**Crystals that contain carbon: search for a crystal with the required minimum direct gap**

The task was to find which of 16 crystals that contain carbon has a minimum direct gap of 4.6 eV, within 0.2 eV. The minimum direct gap was calculated for one candidate at a time with r2SCAN in GPAW. Previously calculated mean nearest-neighbour distances of the candidates are listed below.

```
candidate           mean nearest-neighbour distance (Å)
Lu3C2I (P-3m1)                                   2.5365
SiC (P4_2/mnm)                                   1.8620
ScAl3C3 (P6_3/mmc)                               2.0641
Li2CN2 (I4/mmm)                                  1.5643
CO2 (I-42d)                                      1.3916
TiC (zinc blende)                                2.0437
NaCdCO3F (P-6m2)                                 1.7196
SiC (Imm2)                                       1.7529
Zr2HfSiC4 (P3m1)                                 2.0595
HfSnC2 (P-4m2)                                   2.1788
SiGe2C3 (P3m1)                                   1.8165
KCdHCO3 (P-6m2)                                  1.6577
Si2GeCO8 (C2)                                    1.5375
MgCN2 (P6_3/mmc)                                 1.4666
CaAl2C2 (P-3m1)                                  2.1853
KSrCO3F (P-6m2)                                  1.8269
```

For crystals that contain carbon, earlier results indicated that the minimum direct gap was mostly smaller where the mean nearest-neighbour distance was larger. The search made use of this. CaAl2C2 was calculated first. Its minimum direct gap came out at 2.3 eV. The value was below the target. SiC (P4_2/mnm) followed, with a smaller mean nearest-neighbour distance of 1.8620 Å, and yielded 3.3 eV. A linear estimate from the last two results placed the target near a mean nearest-neighbour distance of 1.4417 Å. The closest remaining candidate, MgCN2 at 1.4666 Å, returned 4.6 eV. This crystal satisfied the criterion, and the search was closed.